Finding a crystal with a target density among crystals that contain oxygen

We look for a crystal among 8 crystals that contain oxygen with a density of 7.736 g/cm³, to within 0.100 g/cm³. Each candidate is calculated separately, using HISS+SOC in the unnamed plane-wave code. The following table gives the known mean atomic mass of each candidate.

| candidate | structure | mean atomic mass (u) |
|---|---|---|
| BaW2O6 | C2/m | 66.8 |
| PdRhO2 | R-3m | 60.3 |
| PdRuO2 | R-3m | 59.9 |
| GeSn3O8 | Cmmm | 46.4 |
| MgSb2O6 | C2/m | 40.4 |
| BeO | rock salt | 12.5 |
| MgTa2O6 | C2/m | 53.6 |
| HfSn3O8 | Cmmm | 55.2 |

The search is guided by a trend seen in earlier results for crystals that contain oxygen. Those with a higher mean atomic mass mostly also have a higher density.

1. The search begins with PdRhO2, whose density is 8.483 g/cm³.
2. That is too high, so the next candidate has a lower mean atomic mass: HfSn3O8, with 55.2 u. It gives 7.668 g/cm³.

This is the crystal the search was looking for.